The task is to locate the pressure for which the volume per atom of ZrHf7C8 (C2/m) equals 12.09 Å³, with a tolerance of 0.03 Å³. All runs use PET-OMat-S in UPET. Calculations are available only at 0, 2.5, 5 and 10 GPa, so the question can be answered only for these settings.

The search begins at 0 GPa, where the result is 12.59 Å³.

It is known that pressure lowers the volume per atom. With the current value too high, the search therefore continues at 2.5 GPa, where the result is 12.46 Å³.

According to a linear estimate from the last two runs, the target lies at about 9.6 GPa. A run at the nearest available setting, 10 GPa, gives 12.09 Å³.

The result is close enough to the target value of 12.09 Å³, so the search ends after three runs.

All calculations made in the course of the search appear in the following table, in chronological order.

```
pressure (GPa)  volume per atom (Å³)
0                              12.59
2.5                            12.46
10                             12.09
```